The question now is which of 10 crystals with the rock-salt structure has a lattice parameter a of 6.5889 Å, to within 0.0700 Å. I calculate the lattice parameter a with r2SCAN+D4 in VASP, one candidate at a time.

I already know the mean atomic mass of all candidates. Here it is:

\begin{tabular}{lr}
\hline
candidate & mean atomic mass (u) \\
\hline
TmN & 91.47 \\
MgO & 20.15 \\
RbI & 106.18 \\
LaS & 85.48 \\
GaSe & 74.35 \\
BaSe & 108.15 \\
GaTe & 98.66 \\
LiCl & 21.20 \\
GaS & 50.89 \\
RbCl & 60.46 \\
\hline
\end{tabular}

Earlier results for crystals with the rock-salt structure show that those with a higher mean atomic mass mostly have a larger lattice parameter a. I use this to guide my choice.

My first choice is LaS, with a result of 5.8643 Å. The value falls short, so I look for a higher mean atomic mass and pick BaSe, at 108.15 u. Its result is 6.6261 Å. That is within the tolerance, so this is the crystal I was looking for.